### Finding the pressure that gives Ga2InAsP2 (P3m1) a chosen minimum direct gap

The minimum direct gap of Ga2InAsP2 (P3m1) is to be brought to 0.920 eV, within 0.020 eV, by a suitable choice of pressure. The calculations use G0W0@PBE in ABINIT 10.8.3. Before these calculations, the structures were relaxed with r2SCAN. Only the settings 0, 2, 4 and 6 GPa are available for runs.

At 2 GPa, the first run yields 0.779 eV.

The value is too low, but one run alone does not show the direction. A run at 4 GPa follows and gives 0.913 eV.

This is within the tolerance of the target, so the search ends after two runs.